We want a crystal among 12 crystals that contain indium whose volume per atom is 22.767 Å³ to within 0.700 Å³. Each candidate is calculated separately with PET-OMat-S in UPET.

Known values of mean atomic mass for all candidates:

| candidate | structure | mean atomic mass (u) |
|---|---|---|
| LiIn2Ir | Heusler | 107.2 |
| In3SbPN | P3m1 | 85.2 |
| In2BSbAs2 | Imm2 | 85.3 |
| AlIn6As2P5 | R3m | 72.9 |
| Sc5InN6 | R32 | 35.3 |
| Al2GaInTe3Se | Immm | 87.5 |
| In4Sb3N | P-43m | 104.8 |
| Ga5InN6 | P31m | 45.6 |
| Al2InSb2N | I-4m2 | 71.1 |
| GaIn2BBi4 | P3m1 | 143.3 |
| Ba2VInO6 | P4/mmm | 53.6 |
| Al2InAs3 | Imm2 | 65.6 |

Earlier calculations on crystals that contain indium show mean atomic masses and volumes per atom rising mostly together: a higher mean atomic mass tends to come with a larger volume per atom. The search relies on this. Al2GaInTe3Se is calculated first and gives 25.843 Å³. The value is too high. Moving to a lower mean atomic mass, we take Al2InSb2N, whose mean atomic mass is 71.1 u, and obtain 22.930 Å³. This crystal is the one that was looked for, so the search ends after two runs.